The task is to tune the biaxial strain in the (001) plane for Y6ScGaN8 (P2/m) until its density is 5.580 g/cm³, give or take 0.030 g/cm³. Each run is a MACE-MPA-0 calculation in MACE. The available settings are -3, -1.5, 0, +1.5 and +3 %. No other values can be run.

At -1.5 %, the first run gives 5.833 g/cm³. We try 0 % next, because the value is too high and stretching a crystal usually lowers its density. The run gives 5.704 g/cm³.

The last two runs define a straight line. It meets the target at roughly +1.4 %. At +1.5 %, the nearest setting, we get 5.581 g/cm³. The result lies within the tolerance, so the search is over.

Table of runs, in the order made:

```
strain (%)  density (g/cm³)
-1.5                  5.833
0                     5.704
1.5                   5.581
```